Exercise: choosing among crystals of space group P-3m1 by maximum zone-centre phonon frequency without LO shift

Which of these 12 crystals of space group P-3m1 reaches a maximum zone-centre phonon frequency without LO shift of 522.1 cm⁻¹, within 20.0 cm⁻¹? Candidates are calculated singly with PBEsol in the unnamed plane-wave code.

From earlier calculations, the candidates have the following values of volume per atom.

| candidate | volume per atom (Å³) |
|---|---|
| LaSi2Ge2 | 21.05 |
| LaIn2N3 | 14.25 |
| VWN2 | 9.20 |
| Ba3TiSn2O9 | 13.49 |
| Ta4W5 | 16.40 |
| Ba3ZrSn2O9 | 14.19 |
| Sr2VGeO6 | 12.54 |
| Lu3Sb2S | 24.06 |
| Ba3HfSn2O9 | 14.11 |
| TiNb2Ru3 | 15.04 |
| Sr2MnSiO6 | 11.82 |
| In3Cu2 | 18.94 |

Use the trend found earlier for crystals of space group P-3m1: a larger volume per atom mostly means a lower maximum zone-centre phonon frequency without LO shift.

1. The search begins with Ba3ZrSn2O9, giving 770.2 cm⁻¹.
2. To bring the value down, we choose a larger volume per atom. Ta4W5 has 16.40 Å³ and gives 200.3 cm⁻¹.
3. A straight line through the last two results puts the target at a volume per atom of about 15.15 Å³. Of the crystals left, TiNb2Ru3 comes nearest (15.04 Å³), and it gives 217.2 cm⁻¹.
4. The result is below the target, so we move to a smaller volume per atom and take LaIn2N3, at 14.25 Å³. Result: 522.0 cm⁻¹.

Its value matches 522.1 cm⁻¹ within the tolerance, so this is the crystal looked for.